Calculations with r2SCAN in VASP 6.6.1 are performed on one candidate at a time to find which of 12 crystals that contain sodium has a minimum direct gap of 2.978 eV, within 0.100 eV.

As a starting point, the formation energy of each candidate, as determined in earlier calculations, is shown below.

```
candidate      structure  formation energy (eV/atom)
NaYCo4O8           F-43m                     -1.8011
NaBiO3              C2/m                     -1.2729
NaLaHf2O6          Fm-3m                     -3.5208
Na3YBr6            Fm-3m                     -1.9005
BaNaTiBiO6         F-43m                     -2.3091
Na3YCl6            Fm-3m                     -2.1539
Na2YAgBr6          Fm-3m                     -1.6201
NaCdSb            P4/nmm                     -0.4279
NaZr2BiO6             R3                     -2.8691
Cs3NaH4             Pmmm                     -0.1853
NaBeAgF4            P6_3                     -2.6532
NaIn2CuTe2Se2         C2                     -0.6335
```

Earlier results for crystals that contain sodium show that those with a higher formation energy mostly have a smaller minimum direct gap. This trend was used to guide the choice of candidates.

The first candidate is NaYCo4O8, for which a minimum direct gap of 1.730 eV is obtained. This result is too low, so a crystal with a lower formation energy is taken next: NaBeAgF4, with a formation energy of -2.6532 eV/atom. It gives 3.031 eV. At 3.031 eV, NaBeAgF4 lies within the tolerance, and two runs were required to find it.